# Adjusting the pressure to obtain a given band gap in La2MgS4 (spinel)

The aim here is to find the pressure that gives La2MgS4 (spinel) a band gap of 1.409 eV within 0.007 eV. All calculations were done with PBEsol in FLEUR MaX-R8.1. Only 0, 1.5, 3 and 4.5 GPa can be used as settings.

Starting at 0 GPa, I obtain 1.550 eV.

First run: an extreme setting, and the value is too high. There is nothing further out in that direction, so the search moves the other way. 1.5 GPa gives 1.501 eV.

A linear estimate from the last two points gives about 4.3 GPa, so I chose the nearest available setting, 4.5 GPa. This yields 1.406 eV.

This falls within the tolerance, which ends the search after three runs.